We are looking for a crystal among 11 germanium-doped crystals that contain selenium with a change in volume per atom of 0.955 %, give or take 0.080 %. Each candidate is calculated in turn with r2SCAN+D3(BJ) in the unnamed code. The table below lists the distance to the site's neighbours for each candidate, as found in earlier calculations.

| candidate | crystal structure | defect | mean distance to neighbours (Å) |
|---|---|---|---|
| Cu2ZnSnSe4 | I-4 | Ge-doped, cell of 32 atoms | 2.6952 |
| Bi4Se3 | R-3m | Ge-doped, cell of 28 atoms | 2.9322 |
| MgSe | rock salt | Ge-doped, cell of 54 atoms | 2.7566 |
| WSe2 | P6_3/mmc | Ge-doped, cell of 54 atoms | 2.5616 |
| Ga2AgAsSe2 | I-4m2 | Ge-doped, cell of 30 atoms | 2.5087 |
| AlGa7Se5S3 | P3m1 | Ge-doped, cell of 48 atoms | 2.4694 |
| GaIn3Se3S | P3m1 | Ge-doped, cell of 32 atoms | 2.6103 |
| GaIn2Se3 | P1 | Ge-doped, cell of 36 atoms | 2.5821 |
| ZnCu2SiSe4 | Pmn2_1 | Ge-doped, cell of 32 atoms | 2.3847 |
| GaIn3Te2Se2 | P3m1 | Ge-doped, cell of 32 atoms | 2.7315 |
| Bi3Se4 | R-3m | Ge-doped, cell of 28 atoms | 2.9443 |

In earlier results for germanium-doped crystals that contain selenium, the crystals with a smaller change in volume per atom were mostly the ones with a larger distance to the site's neighbours, so we use the distance to the site's neighbours to guide the search. Our first calculation is for Ge-doped GaIn3Se3S. The result is 0.720 %. That is too low. The next candidate, Ge-doped GaIn2Se3, has a smaller distance to the site's neighbours (2.5821 Å) and gives 0.324 %. For Ge-doped GaIn2Se3, the value went the wrong way despite the rule of thumb. Clearly the distance to the site's neighbours does not tell the whole story, but we keep going. To bring the value up, we choose a crystal with a smaller distance to the site's neighbours, namely Ge-doped Ga2AgAsSe2 (2.5087 Å). The result is 0.935 %. This crystal meets the target of 0.955 % within the tolerance, and the search ends.